Calculations with PBE in CP2K were used to determine at which share of Pd replaced by Au the volume per atom of CaPd2Si2 (Fmmm) comes to 18.848 Å³, within 0.070 Å³. Runs are available at 0, 25, 50, 75 and 100 % and at no other settings, which means the setting in question can only be one of these.

The first run, at 100 %, gives 19.206 Å³. The first run sat at one end of the available settings, and its value came out too high. That left settings on one side only, so the search moved to 50 %, which gave 18.429 Å³. Drawing a straight line through the two most recent points puts the target at roughly 77 %, and the run at 75 %, the nearest available setting, yields 18.819 Å³. Since the value is within the tolerance, the search ends at this run, having used three runs in total.